## Finding the biaxial strain in the (001) plane at which Na2Mg2CS (P4mm) attains a target minimum direct gap

This section determines the biaxial strain in the (001) plane at which Na2Mg2CS (P4mm) has a minimum direct gap of 0.882 eV, to within 0.005 eV, using PW91 calculations in GPAW 26.7.0. All structures had first been relaxed using PBEsol. Only a fixed set of settings could be run, namely -1.5, -0.75, 0, +0.75 and +1.5 %.

A first run at 0 % resulted in 0.917 eV. The result lay above the target, and with only one run the direction was unclear. A run at +1.5 % gave 0.868 eV.

A linear estimate from the last two results puts the target near +1.07 %. I used the closest available setting, +0.75 %, which gave 0.893 eV. The search ended without a match. The target of 0.882 eV falls between the results for the neighbouring settings +0.75 % and +1.5 %, but both lie outside the tolerance. I report +0.75 % as the closest, at 0.893 eV, and linear interpolation places the target near +1.08 %.